At what number of layers does SnS2 (P6_3mc) reach a minimum direct gap of 2.078 eV, to within 0.010 eV? I run rSCAN calculations in VASP to answer that. The geometries are those relaxed with r2SCAN+D3(BJ), a separate step with another method. I can run the calculations at 1, 2, 3 and 4 layers and at no other settings.

The first result, at 1 layer, is 2.218 eV. The first run was made at an extreme of the available settings, and the value obtained was too high. Only the settings on one side therefore remain, and 2 layers is taken next. It gives 2.075 eV. This lies within the tolerance, so I stop the search.